# Screening crystals that contain zinc for a target minimum direct gap

The minimum direct gap is to be calculated, candidate by candidate, for 9 crystals that contain zinc until one matches 3.966 eV within 0.080 eV. All runs use r2SCAN0 in VASP. Before the calculations, each crystal structure was relaxed with PBE.

For all candidates, the mean atomic mass is available beforehand:

```json
[
  {"candidate": "MgZn2O3", "structure": "P3m1", "mean atomic mass (u)": 34},
  {"candidate": "LaZnNO", "structure": "P4/nmm", "mean atomic mass (u)": 59},
  {"candidate": "Mg2Zn2TeSe3", "structure": "Fmm2", "mean atomic mass (u)": 68},
  {"candidate": "Zn5Te3Se2", "structure": "Cm", "mean atomic mass (u)": 87},
  {"candidate": "MgZn2Se3", "structure": "P3m1", "mean atomic mass (u)": 65},
  {"candidate": "MgZn2Te3", "structure": "P3m1", "mean atomic mass (u)": 90},
  {"candidate": "HgZnTe2", "structure": "R3m", "mean atomic mass (u)": 130},
  {"candidate": "Zn5TeSeS3", "structure": "R3m", "mean atomic mass (u)": 63},
  {"candidate": "ZnHgSeS", "structure": "R3m", "mean atomic mass (u)": 94}
]
```

For crystals that contain zinc, a smaller minimum direct gap has mostly been found together with a higher mean atomic mass, and the selection relies on this.

Starting with MgZn2Te3, we obtain a minimum direct gap of 3.095 eV. To raise the result, the search moves to a lower mean atomic mass with MgZn2Se3 (65 u), which gives 3.511 eV. Linear estimation gives a mean atomic mass of about 38 u for the target. Among the candidates left, MgZn2O3 lies nearest at 34 u, and its result is 3.922 eV. This is the crystal sought, and the search ends after three runs.